The question here is which of 10 crystals that contain sodium has a formation energy of −1.11 eV/atom, within 0.10 eV/atom. We calculate the formation energy one candidate at a time, with PBE in the unnamed code.

The table below lists the mean nearest-neighbour distance of each candidate, taken from earlier calculations.

\begin{tabular}{lr}
\hline
candidate & mean nearest-neighbour distance (Å) \\
\hline
Na6BiSb (P-6m2) & 3.158 \\
Na4GeCS6 (Cm) & 2.237 \\
Na4SiGeSO5 (Cm) & 1.930 \\
Ba2NaLaTi4O12 (P4/mmm) & 2.128 \\
NaAlHg2As2 (Ibam) & 2.689 \\
NaLuTi2O6 (Amm2) & 1.961 \\
Na4LiH5 (I4/mmm) & 2.244 \\
Na2TaAsO6 (R-3) & 1.974 \\
NaLiSb2Se4 (P2\_1/m) & 2.714 \\
Na2LiCu3Cl6 (P31m) & 2.396 \\
\hline
\end{tabular}

Previous results for crystals that contain sodium show formation energy mostly increasing with mean nearest-neighbour distance, so the candidates are chosen with that in mind.

We start with Ba2NaLaTi4O12, which gives −3.05 eV/atom.

Since we fell short, the next choice is NaLiSb2Se4, with a larger mean nearest-neighbour distance of 2.714 Å. Its result is −0.62 eV/atom.

Going by a straight line through the last two points, the target should sit at a mean nearest-neighbour distance of about 2.596 Å. The best match still available is NaAlHg2As2, with 2.689 Å. Its result is −0.16 eV/atom.

This did not go as the rule of thumb suggested: NaAlHg2As2 took us further from the target, so there is more to it than the mean nearest-neighbour distance. We need to come down, so we try Na2LiCu3Cl6, whose mean nearest-neighbour distance of 2.396 Å is smaller. The calculation gives −1.09 eV/atom.

Since the value is within the tolerance, this is the crystal the search was meant to find.